Which of the crystals of three elements has the wanted effective electron mass

Among 10 crystals of three elements, one with an effective electron mass of 1.6 mₑ, within 0.1 mₑ, is sought. Calculations with optB86b-vdW in VASP 6.6.1 are run one candidate at a time. Relaxation of the structures was done earlier, with r2SCAN. For each candidate, earlier calculations provide the band gap. These values are given in the table.

```
candidate        band gap (eV)
WPbO4 (P2_13)            4.451
WSnO4 (P2_13)            3.591
LiSbO3 (R-3)             3.140
Sc3AlN4 (Pm)             0.988
ScAlO3 (Imma)            3.490
Na2TaO3 (C2/m)           0.697
Zn5Te2Se3 (R3m)          0.468
LiNbS3 (R3c)             0.870
ScGa3O6 (Cm)             2.828
ScAlN2 (Cm)              0.775
```

We choose candidates using a trend in earlier results for crystals of three elements. In these, the effective electron mass is mostly larger when the band gap is larger.

For LiSbO3, the first candidate, the calculated effective electron mass is 0.4 mₑ. Too low. A crystal with a larger band gap is next. WPbO4 has 4.451 eV and gives 3.2 mₑ. The last two results, on a straight line, put the target near 3.702 eV in band gap. The nearest remaining candidate, WSnO4 (3.591 eV), gives 4.2 mₑ. For WSnO4, the value moved away from the target. The rule of thumb fails here, and the band gap alone does not decide the result. The search continues. Since the value is too high, we move to a smaller band gap. The candidate is ScAlO3 (3.490 eV), which gives 1.6 mₑ. This is the crystal we were looking for. No more candidates are needed.